Target electron affinity in films with (001) faces that contain oxygen

Which of 11 films with (001) faces that contain oxygen has an electron affinity of 5.01 eV within 0.20 eV? Candidates calculated in turn with HSE06 using VASP. Input structures: relaxed with PBEsol. Candidates with their band gap, as calculated before:

| candidate | crystal structure | film | band gap (eV) |
|---|---|---|---|
| Ge3Sn3Se4O8(001) | – | 8 Å, Se at the surface | 0.76 |
| ZrHfO4(001) | – | 7 Å, O at the surface | 5.20 |
| Ge2SnO6(001) | C2/c | 8.0 Å | 2.59 |
| KSbO2(001) | C2/c | 11.5 Å | 2.86 |
| MgZnO2(001) | – | 11 Å, Zn at the surface | 2.98 |
| ScAlSi2O7(001) | – | 9 Å, Sc at the surface | 3.20 |
| Ta2O5(001) | C2/c | 13.4 Å | 4.08 |
| SiGeO4(001) | P-42_1m | 11.2 Å | 2.77 |
| Hf3S2O4(001) | – | 8 Å, S at the surface | 2.64 |
| SiGeN2O(001) | P2_1 | 9.6 Å | 4.16 |
| SiO2(001) | P4_32_12 | 8.8 Å | 5.31 |

The choice of candidates relies on earlier results for films with (001) faces that contain oxygen, in which a larger band gap has mostly come with a smaller electron affinity.

The first candidate, SiGeN2O(001), gives 3.24 eV. This is too low, so the next candidate has a smaller band gap: SiGeO4(001), with 2.77 eV. It gives 4.97 eV. This is the crystal sought. Search closed.